I am looking for a crystal among 8 crystals of space group Cmmm whose volume per atom is 17.12 Å³, give or take 0.50 Å³. Each candidate is calculated separately with PBEsol in GPAW 26.7.0. For each candidate I already have the mean atomic mass:

```
candidate,mean atomic mass (u)
Ta3WS8,81.93
FeCo3,58.16
Ta3WO8,71.22
Ta3WSe8,113.20
Cr2AlB2,30.52
La3TiAl2O9,44.17
GaIn3,103.55
Ge3CO8,29.82
```

My choice follows a trend from earlier results for crystals of space group Cmmm: a higher mean atomic mass mostly means a larger volume per atom.

I began with GaIn3. Its volume per atom comes out as 23.47 Å³.

That is too high, so the next candidate should have a lower mean atomic mass. I chose Ta3WO8, whose mean atomic mass is 71.22 u. It gives 11.52 Å³.

A straight line through the last two results puts the target at a mean atomic mass of about 86.37 u. Of the remaining candidates, Ta3WS8 comes nearest (81.93 u), and it gives 19.29 Å³.

After three runs, I have no candidate to propose. The results and the rule I followed point to a mean atomic mass between 71.22 u and 81.93 u for the wanted crystal, yet every untried candidate lies outside that range. Of the crystals computed, Ta3WS8 came closest, with 19.29 Å³.